To find the pressure at which BaClF (half-Heusler) has a density of 4.587 g/cm³ (within 0.050 g/cm³), I ran a series of LDA calculations with VASP 6.6.1. We can run the calculation at 0, 2, 4 and 8 GPa and at no other setting.

The search begins at 0 GPa, which gives 4.161 g/cm³.

At this point the result is too low. We know that pressure raises the density, so the search moves to 4 GPa, and that run gives 4.475 g/cm³.

The last step went the right way but not far enough, so the next run is further on at 8 GPa, giving 4.728 g/cm³.

The target of 4.587 g/cm³ lies between the results for 4 GPa and 8 GPa, which are neighbouring settings, but neither result is within the tolerance. The closest is 4 GPa at 4.475 g/cm³, and a straight line between the two results would reach the target at about 5.8 GPa.